AlP (zinc blende): finding the pressure that gives the wanted elastic constant C12

At which pressure does the elastic constant C12 of AlP (zinc blende) come to 77.19 GPa, within 1.00 GPa? We run PET-OMAD-S calculations in UPET 0.3.1 to find out. We restrict the search to 0, 1.5, 3 and 6 GPa, since the setup allows runs at these settings only.

We begin with a run at 6 GPa, which gives 89.94 GPa. At the outermost setting the first run gives a value that is too high. The remaining candidates all lie on one side, and the next run, with 3 GPa, gives 76.97 GPa. The value is close enough to 77.19 GPa, so no further runs follow.